## Selection by maximum atomic spin moment from crystals of space group R-3m

Target: maximum atomic spin moment of 2.969 μB (tolerance 0.100 μB). Candidates: 12 crystals of space group R-3m. Method: revTPSS, VASP, one candidate per run. Before the property calculations, each structure was relaxed with PBEsol. Values of the density of states near the Fermi level, known from earlier calculations, are:

```
candidate,DOS within 0.2 eV of the Fermi level (states/eV per atom)
Co2RhIr,1.368
NiPd,1.303
FePd,0.833
Co2Cu3,0.481
FeCo3,0.899
FeNi,0.827
Al3Co,0.460
InCo3BiS2,0.342
FePt3,0.945
FeNi3,1.078
NiCu2Ag,0.527
TlCuF4,0.569
```

Trend used for selection, valid for crystals of space group R-3m: a higher density of states near the Fermi level usually goes with a larger maximum atomic spin moment, according to earlier results.

The first candidate is Co2Cu3. Its maximum atomic spin moment is 1.630 μB.

Too low. Next candidate with a higher density of states near the Fermi level: FePt3 (0.945 states/eV per atom), result 2.965 μB.

With 2.965 μB, FePt3 meets the target of 2.969 μB after two runs.